We search 14 crystals that contain tin for one with an elastic constant C13 of 53.2 GPa, within 3.0 GPa, computing candidates one by one with PET-OMAD-S in UPET. For each candidate, the volume per atom from earlier calculations is as follows.

```
candidate            volume per atom (Å³)
Hf3Sn3N8 (R-3m)                     13.15
Li2SnPbTe4 (I-4)                    35.33
Ca2SiSnP4 (I-4)                     23.32
Cd2SnPb2S5 (R3m)                    22.75
Si2GeSnC2 (I-4m2)                   15.25
Cd3SnS4 (P4/mmm)                    20.59
Al7Sn (P4/mmm)                      17.51
Li4SnO4 (I4/m)                      11.12
CaHfAu2Sn4 (P4/mmm)                 21.60
WSn2 (P6_222)                       19.11
Si5Ge4Sn (R3m)                      22.34
SnO2 (rutile)                       12.18
Ba2SnS3 (P-3m1)                     29.29
Ge2SnPb2 (R3m)                      32.17
```

The choice is guided by earlier results for crystals that contain tin: where the volume per atom is larger, the elastic constant C13 is mostly lower.

The first candidate is Li2SnPbTe4, with an elastic constant C13 of 20.3 GPa. Since the result falls short, the next pick has a smaller volume per atom: Ba2SnS3 at 29.29 Å³, yielding 39.9 GPa. The linear estimate from the last two results is a volume per atom of about 25.19 Å³. Ca2SiSnP4, with 23.32 Å³, is nearest among those left and gives 37.9 GPa. With Ca2SiSnP4, the value moved away from the target despite the rule of thumb. Since volume per atom does not settle it alone, the search continues. Since the result falls short, the next pick has a smaller volume per atom: WSn2 at 19.11 Å³, yielding 99.7 GPa. A straight line through the last two results puts the target at a volume per atom of about 22.28 Å³. Of the candidates left, Si5Ge4Sn comes nearest with 22.34 Å³, and it gives 39.1 GPa. A linear estimate based on the last two results gives a volume per atom of about 21.59 Å³. Of the remaining crystals, CaHfAu2Sn4 is closest at 21.60 Å³, and its result is 54.9 GPa. The search is therefore over: this crystal meets 53.2 GPa.